For Cr3Si (Pm-3n), the question is at which pressure the mean nearest-neighbour distance reaches 2.281 Å, within 0.002 Å. Calculations with PBE in GPAW answer it one run at a time. Only the following settings can be computed: 0, 4, 8 and 16 GPa.

We begin at 4 GPa, which gives 2.312 Å.

With the current result too high, physics offers a clear hint: pressure usually brings the atoms closer together. Following that hint, the search moves to 8 GPa, which gives 2.301 Å.

Drawing a straight line through the two most recent results points to about 15.3 GPa. We take the closest setting, 16 GPa, and get 2.281 Å.

This is close enough to the target of 2.281 Å, so the search stops after three runs.